### Finding the pressure at which AlGa3Sb2N2 (Cm) reaches a target density

To locate the pressure at which AlGa3Sb2N2 (Cm) attains a density of 6.107 g/cm³ within 0.030 g/cm³, we performed PBEsol calculations in VASP at several settings. The setup permits computations at 0, 1.5, 3 and 4.5 GPa, and no further settings are included in the series.

A first calculation at 0 GPa gives a value of 5.864 g/cm³.

As the current result is too low and pressure raises the density, the search continues on the side this indicates, with 3 GPa. That run gives 6.262 g/cm³.

A straight line through the last two runs reaches the target at about 1.8 GPa. The nearest available setting is 1.5 GPa, and there the calculation gives 6.089 g/cm³.

The result therefore agrees with the target of 6.107 g/cm³ within the tolerance, and no further runs are needed.

The following table gives every run of the procedure in the sequence in which it was performed.

| pressure (GPa) | density (g/cm³) |
|---|---|
| 0 | 5.864 |
| 3 | 6.262 |
| 1.5 | 6.089 |